Search for the biaxial strain in the (100) plane that gives LuNbSi2O8 (I-4m2) a target band gap

The question is at which biaxial strain in the (100) plane the band gap of LuNbSi2O8 (I-4m2) reaches 2.777 eV, within 0.010 eV. Calculations with PBE in GPAW answer it. Before these calculations, all structures were relaxed with PBEsol. Calculations can be performed at 0, +1.2, +2.4 and +3.6 % and at no other setting.

The first setting is 0 %. It yields 2.875 eV. Run 1 used the outermost setting. The value was above the target. Settings past this end do not exist. The search therefore continues inward with +2.4 %. This run gives 2.691 eV.

A linear estimate from the last two runs gives about +1.3 %. The closest setting available is +1.2 %. The run there gives 2.784 eV. With 2.784 eV, the run at +1.2 % matches the target of 2.777 eV. No further runs are needed.